Problem: at which share of Sn replaced by Ta does the density of GeSn3O8 (I-42m) reach 8.26 g/cm³, to within 0.10 g/cm³? This is answered by calculations with MACE-MPA-0 in MACE. Restrict the search to 0, 33.3, 66.7 and 100 %, since these are the only settings at which runs can be carried out.

Starting at 33.3 %, the calculation gives 7.55 g/cm³. Since the result falls short of the target and one run gives no direction, we next try 66.7 % and obtain 8.22 g/cm³. This falls within the tolerance, which ends the search.